This section searches 12 crystals that contain hafnium for one with a minimum direct gap of 3.01 eV, to within 0.09 eV. Candidates are calculated one at a time with r2SCAN in GPAW 26.7.0. The geometries were taken from an earlier relaxation with PBEsol.

For all candidates the mean atomic mass is available in advance, as shown below.

```
candidate           mean atomic mass (u)
ZrHfO4 (C2)                         55.6
Hf3N4 (I-43d)                       84.5
ZrHfO4 (Cmmm)                       55.6
CsKHfF6 (P3m1)                      51.6
KCaHfNbO6 (F-43m)                   44.7
Zr3HfO8 (P-42m)                     48.3
Ba2HfTiO6 (P4/mmm)                  59.7
ZrHfSiGeO8 (I-4)                    41.5
HfTiPb2O6 (Amm2)                    73.7
Cs2HfCl6 (Fm-3m)                    73.0
ZrHfPb2O6 (P4mm)                    78.0
HfSi2GeO8 (Cmm2)                    36.3
```

Earlier results suggest a useful rule for crystals that contain hafnium: where the mean atomic mass is higher, the minimum direct gap is mostly smaller. The search followed this rule in choosing candidates.

As a starting point, HfTiPb2O6 is calculated, giving a minimum direct gap of 3.12 eV. This is too high, so a crystal with a higher mean atomic mass is tried next: ZrHfPb2O6, whose mean atomic mass is 78.0 u. It gives 2.95 eV. Since this lies within the tolerance, the crystal in question is the one sought, and the search stops after two runs.